How the Young's modulus of Ga5AsP4 (I-4) responds to share of P replaced by Sb

This search looks for the share of P replaced by Sb that brings the Young's modulus of Ga5AsP4 (I-4) to 107.0 GPa. A deviation of up to 2.0 GPa is accepted. All runs use PET-OMat-S+D3(BJ) in UPET. Calculations could be carried out at 0, 25, 50, 75 and 100 % and at no other settings.

Run one is at 75 %, with a result of 86.9 GPa.
The value falls short of the target. A second run at 100 % is needed to find the direction. It yields 78.0 GPa.
Fitting a straight line to the last two runs points to about 19 %. We take 25 % as the nearest option. The result is 107.7 GPa.
This value meets the target of 107.0 GPa within the tolerance. The search is complete.

All runs are collected in the following table. They appear in the order in which they were carried out.

| share replaced (%) | Young's modulus (GPa) |
|---|---|
| 75 | 86.9 |
| 100 | 78.0 |
| 25 | 107.7 |